Calculations with PET-OMAD-S in UPET 0.3.1 are used to find out at which biaxial strain in the (100) plane the volume per atom of ZrHf3O8 (I-42m) equals 10.73 Å³, to within 0.04 Å³. The set of settings for which runs can be carried out is fixed to -2.4, -1.2, 0, +1.2 and +2.4 %.

The first run, at +2.4 %, gives 11.34 Å³. A result that is too high can be corrected with a known relation, namely that stretching a crystal usually gives it more volume. Following it, the search continues at +1.2 %, which gives 11.13 Å³. A linear estimate from the last two results places the target near −1.1 %. The next run is therefore at −1.2 %, the closest setting available, and it gives 10.71 Å³. This value matches 10.73 Å³ within the tolerance, which ends the search.